For TiNbCo4 (F-43m), the aim is an in-plane stress of 5.0 GPa, within 0.5 GPa, and the quantity to be varied is the biaxial strain in the (001) plane. The calculations were carried out at the PBE level in the unnamed code. Calculations are, however, available only at -1.5, -0.75, +0.75 and +1.5 %, so the answer must be drawn from these settings alone.

At -1.5 %, the calculation yields -5.7 GPa. Because more stretching needs more tensile stress, a value that is too low indicates which side of the range to explore. The next run, at +0.75 %, yields 2.6 GPa. Drawing a straight line through the two most recent results, one expects the target at roughly +1.40 %. At +1.5 %, the nearest available setting, the value is 4.9 GPa. As this is within the tolerance of the target, the search is complete, having required three runs in all.